## Screening films with (11-20) faces for a target ionisation energy

There are 10 films with (11-20) faces. We need one with an ionisation energy of 5.077 eV within 0.020 eV. Each candidate is run separately with PBE+D3(BJ) in VASP 6.6.1. Structures were not relaxed in these runs. They had been relaxed earlier with r2SCAN.

The candidates and their band gap, as found in earlier calculations, are as follows.

| candidate | crystal structure | film | band gap (eV) |
|---|---|---|---|
| MgZnSe2(11-20) | P3m1 | 10.4 Å | 2.304 |
| Hg3TeS2(11-20) | P3m1 | 8.8 Å | 0.755 |
| Al5SbAs3P(11-20) | R3m | 8.1 Å | 0.979 |
| Al4Sb3As(11-20) | R3m | 8.5 Å | 0.868 |
| AlGaInAs3(11-20) | P3m1 | 4.1 Å | 1.756 |
| Ga2BAs3(11-20) | P3m1 | 3.9 Å | 1.664 |
| Al4GaSb5(11-20) | R3m | 8.7 Å | 0.755 |
| GaAs(11-20) | wurtzite | 8.1 Å | 1.446 |
| AlGa2InSb4(11-20) | R3m | 11.0 Å | 0.589 |
| In5Sb2P3(11-20) | R3m | 6.5 Å | 0.544 |

Guide for the choice: among films with (11-20) faces, a larger band gap has mostly come with a higher ionisation energy in earlier results. Run 1 is AlGaInAs3(11-20). The ionisation energy comes out at 5.345 eV. Too high. We choose Al5SbAs3P(11-20), with a smaller band gap of 0.979 eV. It gives 5.154 eV. The last two results, on a straight line, point to a band gap of about 0.666 eV. AlGa2InSb4(11-20) (0.589 eV) is nearest and gives 4.591 eV. A straight line through the last two results puts the target at a band gap of about 0.926 eV. Of those left, Al4Sb3As(11-20) comes nearest (0.868 eV). It gives 4.965 eV. Search closed. Based on the results so far and the search rule, the target crystal should have a band gap between 0.868 eV and 0.979 eV. No untried candidate falls in that range. The closest result was that of Al5SbAs3P(11-20), at 5.154 eV.